## Which pressure gives the wanted volume per atom for AlIn5N6 (Cm)

Question: at which pressure does the volume per atom of AlIn5N6 (Cm) come to 14.38 Å³, within 0.05 Å³? I answer it with SevenNet-l3i5 calculations in SevenNet. Runs are possible at 0, 2.5, 5, 7.5 and 10 GPa only.

The first run, at 0 GPa, gives 15.10 Å³. I need to correct a value that is too high. Given that pressure lowers the volume per atom, the setting to try is 5 GPa. It yields 14.58 Å³. The last two points, joined by a straight line, put the target near 6.9 GPa. Closest available: 7.5 GPa. It gives 14.35 Å³. This result is within the tolerance, so no further runs are needed.

Below are all runs, in the order in which I ran them.

| pressure (GPa) | volume per atom (Å³) |
|---|---|
| 0 | 15.10 |
| 5 | 14.58 |
| 7.5 | 14.35 |